For SrZn2P2 (P-3m1) we ask which pressure gives a minimum direct gap of 1.071 eV within 0.020 eV. The answer comes from a series of PBEsol+D3(BJ) calculations carried out in GPAW 26.7.0. Before these calculations, the structures had been relaxed with PBEsol, which is not the method used for the values here. We can only run the calculation at the following settings: 0, 3, 6 and 12 GPa.

The first run, at 3 GPa, gives 0.989 eV. The value is below the target, but one run does not show the direction. So we try 6 GPa, which gives 1.070 eV. This matches the target of 1.071 eV within the tolerance, so the search stops after two runs.